## Search over strain along [0001] under uniaxial stress for a chosen minimum direct gap in BP (wurtzite)

Search over the strain along [0001] under uniaxial stress for BP (wurtzite), target minimum direct gap 3.906 eV, tolerance 0.010 eV. Method HISS, program unnamed. Before these calculations, each structure was relaxed with r2SCAN. Runs can be set up at -3.6, -2.4, -1.2 and 0 %. Intermediate settings are not possible.

At 0 % the first run gives 4.070 eV. The starting setting was the end of the available range, and its value was too high. The search can move in one direction only. Next: -1.2 %, giving 3.988 eV. The last two runs, joined by a straight line, put the target near -2.4 %. At -2.4 %, the nearest setting, the result is 3.907 eV. The target was 3.906 eV, and this result is within tolerance. Done.